For CaSe (rock salt), a longitudinal speed of sound of 4.920 km/s is wanted, with a tolerance of 0.005 km/s. The strain along [001] under uniaxial stress is changed from run to run, and the longitudinal speed of sound is calculated each time with PBEsol in Quantum ESPRESSO 7.5. It should be kept in mind that runs are possible at 0, +0.75, +1.5 and +2.25 % and at no other settings.

The search is started at +0.75 %, where 4.991 km/s is obtained. The result is too high, but with only one run it is not known which way the setting should be changed. A second run is therefore made at 0 %, and 5.023 km/s is obtained. From the last two runs, a straight line gives about +2.41 % for the target. The closest available setting, +2.25 %, is chosen, and 4.922 km/s is found. The required accuracy has been reached, and the search is finished with three runs.